Worked exercise: using optB88-vdW in VASP 6.6.1, determine the pressure for which the c-axis product of resistivity and mean free path of Ti (hcp) equals 9.590 ×10⁻¹⁶ Ω m² to within 0.020 ×10⁻¹⁶ Ω m². We are restricted to the settings 0, 1.5, 3 and 4.5 GPa, since runs are possible at these and at no others.

Starting at 0 GPa, the result is 9.991 ×10⁻¹⁶ Ω m². The opening run, at an extreme setting, gave too high a value. That leaves settings on a single side. Next is 1.5 GPa, with a result of 9.840 ×10⁻¹⁶ Ω m². The straight line through the last pair of points crosses the target at about 4.0 GPa, so the next run is at 4.5 GPa, the nearest setting. It yields 9.587 ×10⁻¹⁶ Ω m². This meets the target of 9.590 ×10⁻¹⁶ Ω m² within the tolerance, and the search ends after three runs.